We search 9 crystals of space group R-3m for one with a minimum direct gap of 2.892 eV (to within 0.090 eV), calculating candidates one by one with PBEsol in the unnamed code. From earlier calculations, the candidates have the following values of formation energy.

```
candidate,formation energy (eV/atom)
KAsO2,-1.10
Al4GaN5,-1.11
Zr4GeO10,-2.98
KInSe2,-0.85
Zr3HfO8,-3.48
Sc2GaInN4,-0.98
Ca3Zn2O5,-2.33
Sc4InN5,-1.60
NbAgN2,-0.42
```

Among crystals of space group R-3m, a higher formation energy has mostly gone with a smaller minimum direct gap in earlier results. We use this to pick candidates. Our first calculation, for KAsO2, yields 1.712 eV. The value is too low, and Ca3Zn2O5, having a lower formation energy of -2.33 eV/atom, is therefore examined. It gives 2.941 eV. The search ends here, since this crystal is the one that matches 2.892 eV.